PBEsol calculations in VASP 6.6.1 locate the biaxial strain in the (010) plane that gives SrTi2PbO6 (Pmm2) a minimum direct gap of 2.15 eV, within 0.01 eV. We can run calculations only at -2.25, -1.5, -0.75 and 0 %.

At −1.5 %, the first run yields 2.10 eV. With the value too low and only one run done, we test −2.25 % to find the direction. It returns 2.03 eV.

The straight line through the two latest runs hits the target at about −0.96 %. We take −0.75 %, the nearest setting, and obtain 2.15 eV. That result meets the tolerance, and the search ends after three runs.